Crystals of space group Amm2: selection by effective electron mass

The aim was to find which of 9 crystals of space group Amm2 had an effective electron mass of 0.776 mₑ, within 0.040 mₑ. The effective electron mass was calculated with PBEsol in Quantum ESPRESSO 7.5 for one candidate at a time. These calculations were performed on structures relaxed in advance with PBE.

The table below gives the band gap of every candidate, as known from previous calculations.

```
candidate    band gap (eV)
WMoO6                  1.4
BaCaTi2O6              2.2
Sr2ZrHfO6              3.5
Al4SbAs3               0.7
SrLa4PbO8              2.9
NbSb2AsO10             1.2
K4Ag2SbAs              1.1
TaNbSbAsO10            2.4
KScTi2O6               2.5
```

Among crystals of space group Amm2, a larger band gap had been found mostly to go with a larger effective electron mass in earlier results. The search made use of this trend. Starting with NbSb2AsO10, the calculation gave 0.475 mₑ. As the value fell short of the target, the next candidate was BaCaTi2O6, whose band gap was larger at 2.2 eV. The result was 0.776 mₑ. This result identified the crystal that had been sought, after two runs.